This search goes through 10 crystals of three elements, calculating the net spin moment per atom of each in turn with PBE in VASP 6.6.1, until one reaches 1.17 μB within 0.04 μB.

Known values of the mean nearest-neighbour distance, from earlier calculations, for each candidate:

```
candidate          mean nearest-neighbour distance (Å)
TaCrN2 (P3m1)                                    1.930
CuSeO4 (Cmcm)                                    1.730
GdCuPb (P6_3/mmc)                                2.881
CoNi2Cu (P4mm)                                   2.479
Co2PtRh (R-3m)                                   2.623
CaZrNi10 (P6/mmm)                                2.474
Ba3Cr2O8 (R-3m)                                  1.931
Mn2ZnTe4 (spinel)                                2.703
Co4NiCu (Cm)                                     2.448
Cr2CuS4 (spinel)                                 2.302
```

For crystals of three elements, a larger mean nearest-neighbour distance has mostly gone with a larger net spin moment per atom in earlier results. The choice is guided by that.

First up: CaZrNi10, with a net spin moment per atom of 0.24 μB. Below target, so the search moves to a larger mean nearest-neighbour distance: GdCuPb at 2.881 Å gives 2.36 μB. From the last two results, a straight line points to a mean nearest-neighbour distance near 2.653 Å. Running Co2PtRh, at 2.623 Å, gives 1.17 μB. Target reached: Co2PtRh gives 1.17 μB, close enough to 1.17 μB, after three runs in all.